Which of 13 crystals that contain tin has a band gap of 2.86 eV, within 0.20 eV? To find out, we calculate the band gap with revTPSS in VASP, one candidate at a time. The crystal structures were relaxed beforehand with PBEsol, a different method from the one used for these values.

What we already know is the mean atomic mass of each crystal:

```
candidate           mean atomic mass (u)
MgSnN2 (P3m1)                       42.8
BaZr2SnO6 (P4/mmm)                  53.4
Ni3Sn2Sb2 (C2/m)                    93.9
Si3SnO8 (C2)                        27.6
GeSn3O8 (Pmmm)                      46.4
HfSi2SnO8 (Immm)                    40.1
Si2GeSnN4 (I-4)                     37.9
Si4Ge6SnPb (P1)                     72.8
Li8SnO6 (R-3)                       18.0
SiGeSn2O8 (C2)                      38.8
Fe3Ni3Sn2 (P-6m2)                   72.6
CdCoSn2O6 (R3)                      50.5
GeSn3O8 (Immm)                      46.4
```

For crystals that contain tin, earlier results show that mean atomic mass and band gap tend to move in opposite directions: a higher mean atomic mass mostly means a smaller band gap. We use this to pick the next candidate. First up is Si3SnO8, and its band gap is 3.80 eV. The value lies above the target. A crystal with a higher mean atomic mass should help, so SiGeSn2O8 (38.8 u) is next, giving 2.90 eV. With this result, the search is over: this is the crystal we wanted, found after two runs.